The biaxial strain in the (010) plane is sought at which ZrPtSi2 (Pmn2_1) has a mean nearest-neighbour distance of 2.6047 Å (tolerance 0.0020 Å). Runs are done with PBE in VASP. The available settings are limited to -2.4, -1.2, 0, +1.2 and +2.4 %, and no runs are possible in between.

At 0 %, the first calculation yields 2.5943 Å. Status: the value is too low. It is known that stretching a crystal usually moves its atoms apart. Setting +1.2 % lies on the side this indicates, and its result is 2.6040 Å. This agrees with the target within tolerance, which ends the search.